# The band gap as a selection criterion for crystals that contain germanium

Out of 11 crystals that contain germanium we seek one whose band gap is 0.502 eV to within 0.100 eV, computing the band gap for one candidate at a time with vdW-DF in SIESTA. The structures used here had been relaxed beforehand with a different method, r2SCAN. Known values of the mean atomic mass for the candidates are as follows.

```
candidate,mean atomic mass (u)
Si4GeSn3 (P2),67.6
Si14GeSn (P-4m2),36.5
SiGe3 (C2/m),61.5
MgAg2GeSe4 (I-42m),78.6
ZnCu2GeSe4 (I-42m),72.6
IrGe (Pnma),132.4
MgAg2GeSe4 (I-4),78.6
GeO2 (P4_12_12),34.9
KSrGeO3F (P-6m2),38.0
MgAg2GeSe4 (Aem2),78.6
NiGe (Pnma),65.7
```

In earlier results for crystals that contain germanium, those with a higher mean atomic mass mostly had a smaller band gap. This trend is used to decide which candidate to try next. The first candidate is Si4GeSn3, with a band gap of 0.000 eV. Since the value is too low, the next crystal should have a lower mean atomic mass. The choice is SiGe3, at 61.5 u, and it yields 0.490 eV. With this the search is complete. This crystal meets the target of 0.502 eV within the tolerance.